The volume per atom across crystals that contain vanadium and the search for a desired value

There are 12 crystals that contain vanadium to choose from, and the aim is a volume per atom of 14.18 Å³, within 0.30 Å³. Each candidate's volume per atom is computed separately at the PBE level in VASP 6.6.1.

The mean atomic mass is already known for every candidate and is listed in the following table.

| candidate | mean atomic mass (u) |
|---|---|
| HfV2 (cubic Laves) | 93 |
| V4N (Pm-3m) | 44 |
| V4Fe4Ge7 (I4/mmm) | 62 |
| TaNb2VO8 (Cmmm) | 45 |
| VSnO4 (Pnc2) | 39 |
| V5Mn2B7 (Cmmm) | 31 |
| V4MoN5 (R-3m) | 37 |
| HfVNiSi4 (Cmcm) | 57 |
| V3SnO8 (Immm) | 33 |
| ErVB4 (Pbam) | 44 |
| TaVNi (Amm2) | 97 |
| Dy2VSe5 (Pbam) | 96 |

The choice is guided by earlier results for crystals that contain vanadium, in which the volume per atom is mostly larger where the mean atomic mass is higher.

We begin with VSnO4, which gives 11.24 Å³. Being too low, the result points towards a higher mean atomic mass. The choice falls on HfVNiSi4 (57 u), which gives 14.22 Å³. This is the crystal that was looked for, and no further candidates need be examined.